# A search over pressure for a chosen lattice parameter a of CoPd (R-3m)

To find the pressure at which CoPd (R-3m) had a lattice parameter a of 2.6295 Å, within 0.0020 Å, a series of PBEsol calculations was run in GPAW. Runs were possible at 0, 3, 6, 9 and 12 GPa and at no intermediate or further settings.

Starting at 0 GPa, the first result was 2.6423 Å. Because pressure usually shortens the lattice parameters, and the value obtained so far was too high, the appropriate next setting was 6 GPa. It gave 2.6197 Å.

A linear estimate from the last two runs put the target at about 3.4 GPa, so the next run was made at the nearest available setting, 3 GPa. It gave 2.6306 Å. The search was therefore finished, having reached 2.6295 Å within the tolerance.